# Search over biaxial strain in the (0001) plane for a prescribed density of HfSi2GeO8 (P3)

The question is at which biaxial strain in the (0001) plane the density of HfSi2GeO8 (P3) equals 3.26 g/cm³, to within 0.01 g/cm³. It is answered by PBEsol calculations carried out in VASP 6.6.1. Runs are available only at the following settings: -1.6, -0.8, 0, +0.8 and +1.6 %.

At 0 %, the calculated value is 3.21 g/cm³.

As stretching a crystal usually lowers its density, a value that is too low indicates on which side to continue. The next run uses -1.6 % and yields 3.30 g/cm³.

A straight line through the two most recent results crosses the target at approximately -0.89 %. Calculated at -0.8 %: 3.26 g/cm³.

This value lies within the tolerance around the target of 3.26 g/cm³, so the search stops here.